## Matching a required density within crystals of space group C2/m

Using PBE in the unnamed plane-wave code, we calculate the density of 11 crystals of space group C2/m in sequence until one reaches 10.6 g/cm³ within 0.4 g/cm³. The mean atomic mass of each candidate is already known and listed below.

\begin{tabular}{lr}
\hline
candidate & mean atomic mass (u) \\
\hline
Sr & 87.62 \\
Ag & 107.87 \\
TaAl2O5 & 39.36 \\
ZrNb2N4 & 47.58 \\
Hf3S5 & 86.97 \\
AlNi & 42.84 \\
SiB5C & 13.45 \\
Be3B2 & 9.73 \\
AuBi & 202.97 \\
Pd & 106.42 \\
B2P & 17.53 \\
\hline
\end{tabular}

Earlier results for crystals of space group C2/m show that a higher mean atomic mass mostly goes with a higher density, which guides the choice of candidates.

First, Sr is calculated, yielding 2.6 g/cm³. The value is too low. Next comes AuBi, with a higher mean atomic mass of 202.97 u, giving 12.1 g/cm³. Too high: the next candidate needs a lower mean atomic mass. Ag, at 107.87 u, yields 10.1 g/cm³. No remaining candidate has a mean atomic mass in the expected range of 107.87 u to 202.97 u, a range that follows from the results and the search rule together. The search therefore stops after three runs. The closest result is 10.1 g/cm³, for Ag.